# Finding the biaxial strain in the (001) plane that sets the mean nearest-neighbour distance of MnCoNi3Pd3 (P-4m2)

This search looks for the biaxial strain in the (001) plane at which the mean nearest-neighbour distance of MnCoNi3Pd3 (P-4m2) comes to 2.5715 Å, within 0.0004 Å. Each run uses CHGNet 0.3.0 in the chgnet package. Only the values -3, -2, -1 and 0 % can be sampled in the calculations.

At 0 %, the first run gives 2.5741 Å.

The value is too high at this point. We moved to −1 %, since stretching a crystal usually moves its atoms apart. The new value is 2.5725 Å.

From a straight line through the last two points, the target lies at about −1.6 %. The run at −2 % gives 2.5714 Å.

The value is within the tolerance. No further runs are needed. The search took three runs.

For reference, every run is listed below in the order it was made.

| strain (%) | mean nearest-neighbour distance (Å) |
|---|---|
| 0 | 2.5741 |
| −1 | 2.5725 |
| −2 | 2.5714 |